Calculations with LAK, carried out in VASP, were used to determine the biaxial strain in the (001) plane at which the mean nearest-neighbour distance of SrSbP (P4/nmm) equals 2.6718 Å within 0.0007 Å. Calculations are available only at the following settings: 0, +0.8, +1.6 and +2.4 %.

Starting at +1.6 %, the value obtained is 2.6631 Å. As the result falls short of the target and its dependence is not yet known, a further run is made at +2.4 %. It gives 2.6586 Å. A straight line through the last two runs reaches the target at about +0.05 %. The nearest available setting is 0 %, which gives 2.6721 Å. This is within the tolerance, and the search ends here.